## Tuning the density of states near the Fermi level of Zr2Al (I4/mcm) by thickness of a film with (101) faces

Objective: find the thickness of a film with (101) faces at which the density of states near the Fermi level of Zr2Al (I4/mcm) reaches 1.141 states/eV per atom within 0.004 states/eV per atom. Each run is a PBE calculation in the unnamed code. Runs are available only at the following settings: 4.2, 8.5, 12.7 and 16.9 Å.

At 4.2 Å, the calculated value is 1.490 states/eV per atom. The first run used a setting at one end of the available range and gave a value above the target. Only settings on one side remain. The next run uses 8.5 Å and gives 1.192 states/eV per atom. Direction correct, step insufficient. Next run at 12.7 Å: 1.153 states/eV per atom. The target has not yet been reached in the direction of the last step, so the setting is moved further, to 16.9 Å. Result: 1.143 states/eV per atom. At 16.9 Å, with 1.143 states/eV per atom, the condition is fulfilled, and the search ends after four runs.